Biaxial strain in the (001) plane needed for a given in-plane stress in MgAlGaO4 (Imma)

Calculations with PET-OMAD-S, run in UPET, were used to find the biaxial strain in the (001) plane that brings the in-plane stress of MgAlGaO4 (Imma) to 2.163 GPa, allowing a deviation of 0.400 GPa. Calculations for this entry are available only at -2, -1, +1 and +2 %.

The search begins at -2 %, where the result is -4.644 GPa. The value so far is too low, and since more stretching needs more tensile stress, the next setting to try is +1 %, which gives 2.200 GPa.

This result lies within the tolerance, and the search ends. Exactly 2.163 GPa would correspond, by interpolation between the runs, to about +0.98 %.